Search among 13 crystals that contain gold for a density of 17.1 g/cm³, within 0.5 g/cm³. Each density is calculated separately, with PET-OMat-S in UPET 0.3.1. Known beforehand: the mean atomic mass of every candidate.

```
candidate           mean atomic mass (u)
Zr2Au (I4/mmm)                       126
VAu7 (Fm-3m)                         179
Cs2AlAuI6 (P4/mmm)                   125
CuAg2AuSn2 (P-3m1)                   119
MgAuBi (P4/nmm)                      143
Cu3AuBr4 (I4/mmm)                     88
NbAu7 (Im-3m)                        184
Ni3Au2Sn2 (C2/m)                     115
LaAgAu (P-6m2)                       148
Na2YAuCl6 (Fm-3m)                     54
Cu4Au3PdSn4 (Amm2)                   119
Al2Au2C3 (R3m)                        69
CoAu (R-3m)                          128
```

The choice rests on earlier results for crystals that contain gold. In these, the mean atomic mass and the density mostly rise together. CuAg2AuSn2 is calculated first. It gives 10.1 g/cm³. The result is below the target. So the next pick is NbAu7, with a higher mean atomic mass of 184 u. It gives 16.9 g/cm³. The result is within the tolerance. The search ends with this crystal.